Screening crystals that contain molybdenum by maximum zone-centre phonon frequency without LO shift

Which of 10 crystals that contain molybdenum has a maximum zone-centre phonon frequency without LO shift of 443 cm⁻¹, within 20 cm⁻¹? You calculate the maximum zone-centre phonon frequency without LO shift for one candidate at a time with MACE-MPA-0 in MACE.

The mean atomic mass is known for all candidates and appears in the following table.

| candidate | structure | mean atomic mass (u) |
|---|---|---|
| ZrMoN2 | P-3m1 | 54 |
| NiMo | R-3m | 77 |
| WMoN2 | P6_3/mmc | 77 |
| TaCrMo2N4 | P3m1 | 60 |
| HfMoN2 | P-6 | 76 |
| VCrMo2N4 | P-6m2 | 44 |
| CoCu2Mo | P4mm | 70 |
| Ti2MoCN2 | P-3m1 | 39 |
| CaHfMoO6 | P312 | 46 |
| AgMo | Cmmm | 102 |

We pick candidates with a simple rule that holds for crystals that contain molybdenum: a higher mean atomic mass usually comes with a lower maximum zone-centre phonon frequency without LO shift. For NiMo, the first candidate, you obtain 155 cm⁻¹. The result lies below the target. You move to a lower mean atomic mass and pick CaHfMoO6 (46 u), which yields 701 cm⁻¹. A linear estimate from the last two results points to a mean atomic mass near 61 u. The closest remaining candidate is TaCrMo2N4 (60 u), which yields 576 cm⁻¹. A straight line through the last two results puts the target at a mean atomic mass of about 75 u. Of the candidates left, HfMoN2 comes nearest with 76 u, and it gives 452 cm⁻¹. The value is close enough to 443 cm⁻¹, so this crystal is the answer.